Target: density of AgAu3 (Cu3Au type) equal to 16.619 g/cm³ ± 0.006 g/cm³, varying the biaxial strain in the (001) plane. Method: r2SCAN, run in the unnamed code. The set of permitted settings is restricted to 0, +0.5, +1 and +1.5 %.

Run 1: at +1 %, result 16.579 g/cm³.

The current result is too low, and stretching a crystal usually lowers its density. The search therefore moves to +0.5 %. Result: 16.620 g/cm³.

The deviation from 16.619 g/cm³ is within the tolerance. The search is complete after two runs.

By interpolation, the setting for exactly 16.619 g/cm³ is about +0.512 %.